The pressure is varied until the calculated mean nearest-neighbour distance of Ce2BeAs2Te (P-6m2) comes within 0.0040 Å of 2.4576 Å. All runs use PBEsol in the unnamed code. The setting can take only the values 0, 1.5, 3, 4.5 and 6 GPa, and no others are available for calculation.

The first run, at 0 GPa, gives 2.5339 Å. At this stage the result was too high. It is known that pressure usually brings the atoms closer together. Accordingly, the search moved to 3 GPa, where the calculated value was 2.4907 Å. A linear estimate from the last two runs places the target near 5.3 GPa. The closest available setting is 6 GPa, which gives 2.4569 Å. As this is within the tolerance of the target value, no further runs were made. The search required three runs.